This search goes through 10 crystals that contain potassium to find one with a minimum direct gap of 1.610 eV within 0.090 eV. The calculations use rSCAN in GPAW, one crystal at a time. Structural relaxation had been done separately, with r2SCAN, prior to the calculations reported here.

Known values of the mean atomic mass for the candidates are collected in this table.

| candidate | structure | mean atomic mass (u) |
|---|---|---|
| KBiTe2 | R-3m | 125.82 |
| K2CuSbBr6 | Fm-3m | 74.29 |
| KScS2 | R-3m | 37.04 |
| K3BiCl6 | Fm-3m | 53.90 |
| KSnSb | P6_3mc | 93.19 |
| KBaNbSnO6 | F-43m | 48.40 |
| KGaTe2 | I-42d | 91.01 |
| KBaTiNbO6 | F-43m | 41.32 |
| K3SbCl6 | Fm-3m | 45.18 |
| KBaZrNbO6 | F-43m | 45.66 |

Earlier results for crystals that contain potassium show that those with a higher mean atomic mass mostly have a smaller minimum direct gap. This guides the choice of the next candidate.

1. For KScS2, the first crystal calculated, the result is 2.826 eV.
2. That is above the target, so we choose K3BiCl6, whose mean atomic mass of 53.90 u is higher. It gives 4.423 eV.
3. The result for K3BiCl6 moved away from the target, against the rule of thumb. The mean atomic mass is evidently not all that counts, and the search continues. Since the value is too high, the next candidate is KBiTe2, with a higher mean atomic mass of 125.82 u. Its result is 1.607 eV.

This is the crystal that was looked for, so the search ends here.